Among 12 crystals that contain gallium, I looked for one with an elastic constant C13 of 81.7 GPa, within 4.0 GPa, calculating the elastic constant C13 with PBEsol in the unnamed plane-wave code for one candidate at a time. From earlier calculations, the formation energy of every candidate is already known. The values are as follows.

```
candidate	structure	formation energy (eV/atom)
MgGaInO4	R3m	-2.067
Sc2Ga2As3N	I4/mmm	-0.654
GaInO3	P6_3/mmc	-1.793
Y2GaN3	P3m1	-1.125
Ga2In3As3P2	R3m	-0.218
AlGa3O6	R3	-2.214
GaCuTe2	I-42d	-0.236
AlGa4As2P3	R3m	-0.393
GaInO3	R-3	-1.756
GaInCu2O4	P-3m1	-1.216
YGaO3	P6_3cm	-2.815
MgGaInSe4	R3m	-0.648
```

The search was guided by a trend seen in earlier results for crystals that contain gallium, namely that a higher formation energy mostly comes with a lower elastic constant C13. The search began with AlGa3O6, which gave 127.9 GPa. That is too high, so I took a crystal with a higher formation energy next: GaInCu2O4, with a formation energy of -1.216 eV/atom. It gave 112.0 GPa. This value is too high. A higher formation energy was called for, so I chose MgGaInSe4, at -0.648 eV/atom, which gave 29.6 GPa. A linear estimate from the last two results gives a formation energy of about -1.007 eV/atom. The closest remaining candidate is Y2GaN3, with -1.125 eV/atom, which gave 107.9 GPa. A straight line through the last two results puts the target at a formation energy of about -0.965 eV/atom. Of the candidates left, Sc2Ga2As3N comes nearest, at -0.654 eV/atom, and it gave 39.5 GPa. I regret that the search ended without finding a crystal that meets the requirement. By the rule that guided it and by the results obtained, the formation energy of the wanted crystal should fall between -1.125 eV/atom and -0.654 eV/atom. No untried candidate lies in that interval. Of all the crystals computed, Y2GaN3 came closest, with 107.9 GPa.